Which of 12 crystals of four elements has an electronic permittivity of 9.9, within 0.1? The electronic permittivity is calculated for one candidate at a time, with PBEsol in Quantum ESPRESSO 7.5. The geometry was not relaxed here. That step used PBE beforehand. The band gap of every candidate is known from earlier calculations. Here they are.

| candidate | structure | band gap (eV) |
|---|---|---|
| KAgSnF6 | F-43m | 1.6 |
| CdHClO | P6_3mc | 2.3 |
| CsRbGeF6 | F-43m | 5.9 |
| CsCaBrCl2 | P4/mmm | 4.7 |
| KAgSiF6 | F-43m | 3.2 |
| CsRbPtCl6 | F-43m | 1.9 |
| YScGaN3 | P3m1 | 0.8 |
| KNaTiF6 | F-43m | 4.8 |
| CdHSeCl | P6_3mc | 1.6 |
| Cs2Rb2BrCl3 | P4mm | 4.4 |
| NaTiTlF6 | F-43m | 3.8 |
| RbKHgO2 | I4mm | 2.0 |

A rule from earlier results applies to crystals of four elements. Those with a larger band gap mostly have a lower electronic permittivity. So the band gap guides the choice.

Candidate one is CdHSeCl. Its calculated electronic permittivity is 4.3. Too low. We move to a smaller band gap and pick YScGaN3 (0.8 eV). The result is 9.9. That is close enough to 9.9. The search ends after two runs.